Searching among crystals of space group Cmmm that contain oxygen for a target Young's modulus

Among 8 crystals of space group Cmmm that contain oxygen, we look for a Young's modulus of 401 GPa, allowing a tolerance of 8 GPa. The Young's modulus is computed with LDA in the unnamed code, one candidate at a time.

Earlier calculations provide the volume per atom for every candidate. These values are collected below.

```
candidate	volume per atom (Å³)
TiWO4	10.470
HfWO4	11.585
WMoO4	10.651
ZrNb3O8	11.722
ZrGe3O8	10.000
ZrHf3O8	12.243
ZrSi3O8	8.822
TiIrO4	10.261
```

For crystals of space group Cmmm that contain oxygen, earlier results indicate that the Young's modulus is mostly lower when the volume per atom is larger. The search makes use of this.

Starting with ZrHf3O8, we obtain a Young's modulus of 272 GPa.

The value falls short of the target, so we turn to a smaller volume per atom and calculate TiWO4 (10.470 Å³), which yields 302 GPa.

The result lies below the target. Moving to a smaller volume per atom, we calculate ZrSi3O8 (volume per atom 8.822 Å³) and find 403 GPa.

With this result, the crystal sought has been found, after three runs in total.